# Screening crystals that contain niobium for a prescribed formation energy

Among 10 crystals that contain niobium, one is to be found whose formation energy equals −0.97 eV/atom within a tolerance of 0.09 eV/atom. The candidates are calculated one after another, with PBE in CP2K. The mean atomic mass of each candidate is already known and is listed below.

| candidate | mean atomic mass (u) |
|---|---|
| TaNb4P5 (P-6m2) | 70.74 |
| NbInO4 (P2/c) | 45.29 |
| NbVO5 (Cc) | 31.98 |
| HfTi2NbSi8 (Amm2) | 49.32 |
| Nb5Sn3 (I4/mcm) | 102.58 |
| Zr3Nb3SnSb (R3) | 99.11 |
| Lu2TaNbO8 (I-4m2) | 62.65 |
| Ta2NbTe6 (Cm) | 135.60 |
| Li2NbVO6 (R3) | 25.37 |
| Li3NbTe3S (R3m) | 66.07 |

For crystals that contain niobium, earlier results indicate that the formation energy is mostly higher where the mean atomic mass is higher. This trend is used in choosing the next candidate.

A first calculation is made for NbInO4, giving −2.20 eV/atom.

Since the result falls short of the target, the next candidate should have a higher mean atomic mass. TaNb4P5 is chosen (70.74 u), and −1.00 eV/atom is obtained.

The search is concluded here, as this crystal gives the required value.